Sought among 10 crystals that contain strontium: a density of states at the Fermi level of 0.603 states/eV per atom, within 0.010 states/eV per atom. Candidates are calculated one at a time with PBEsol in the unnamed code.

Each candidate's volume per atom is already known from earlier calculations:

| candidate | structure | volume per atom (Å³) |
|---|---|---|
| SrHfC4 | C2/m | 13.41 |
| Sr2Mn2ZnBi3 | I4mm | 27.43 |
| Sr2Mn2ZnAs3 | I4mm | 21.45 |
| SrRuO3 | cubic perovskite | 11.94 |
| SrNiCuAs2 | I-4m2 | 17.57 |
| SrHf3O6 | P4/mmm | 13.49 |
| Sr2Mn2ZnSn3 | I4mm | 25.73 |
| SrSc2NbO6 | R32 | 12.51 |
| SrZrC4 | C2/m | 13.71 |
| SrNbO3 | cubic perovskite | 12.97 |

The search is guided by earlier results for crystals that contain strontium: where the volume per atom is larger, the density of states at the Fermi level is mostly higher as well. Starting with SrRuO3: density of states at the Fermi level 0.569 states/eV per atom. Since the target is undershot, the next candidate is SrNbO3, whose volume per atom is larger at 12.97 Å³, and it returns 0.241 states/eV per atom. The result for SrNbO3 runs against the rule of thumb, showing that more than volume per atom matters. The search continues. Since the result falls short, the next pick has a larger volume per atom: Sr2Mn2ZnSn3 at 25.73 Å³, yielding 0.605 states/eV per atom. Match found after three runs: this crystal meets 0.603 states/eV per atom within tolerance.